We search for the pressure that brings the lattice parameter c of ZnSn2O3 (P4/nmm) to 13.192 Å within 0.010 Å, using LDA in SIESTA. Runs are available at 0, 0.5, 1 and 2 GPa and at no other setting.

We start at 0 GPa and obtain 13.266 Å. With the value too high, the study turns to the side that the physics favours, because pressure usually shortens the lattice parameters. It runs 0.5 GPa and obtains 13.188 Å. This falls inside the tolerance, and no further run is needed. Between the runs, the value would reach exactly 13.192 Å at about 0.474 GPa.